# Films with (010) faces screened by ionisation energy

Which of 10 films with (010) faces has an ionisation energy of 5.7 eV, within 0.1 eV? We calculate the ionisation energy with r2SCAN in VASP, one candidate at a time. We already know the mean nearest-neighbour distance of each candidate from earlier calculations:

```
candidate         crystal structure    film  mean nearest-neighbour distance (Å)
CdSb(010)                      Pbca  12.4 Å                               2.8073
MgSiN2(010)                  Pna2_1  16.2 Å                               1.7999
Al2In3As3P2(010)                 Cm   8.3 Å                               2.4326
Ta2O5(010)                     Pmmn   6.5 Å                               1.9279
Zn3SeS2(010)                   Imm2  17.3 Å                               2.3240
In3SbAsP(010)                    Cm   4.4 Å                               2.5691
AlGa2As3(010)                Cmc2_1   3.5 Å                               2.3950
Al2InSb3(010)                  Imm2   6.7 Å                               2.6980
GaIn2P3(010)                   Imm2  12.1 Å                               2.4300
LiBO2(010)                   P2_1/c   6.6 Å                               1.4796
```

Earlier results for films with (010) faces link the two properties the opposite way: a larger mean nearest-neighbour distance mostly comes with a lower ionisation energy. This holds for films with (010) faces, and we use it to guide the choice.

First candidate: Al2In3As3P2(010). Its ionisation energy is 5.5 eV.

That is too low. So next we pick a crystal with a smaller mean nearest-neighbour distance: Zn3SeS2(010), at 2.3240 Å. It gives 6.0 eV.

The linear estimate from the last two results is a mean nearest-neighbour distance of about 2.3892 Å. AlGa2As3(010), at 2.3950 Å, is the nearest one left. Its result is 5.7 eV.

This is the crystal we were looking for.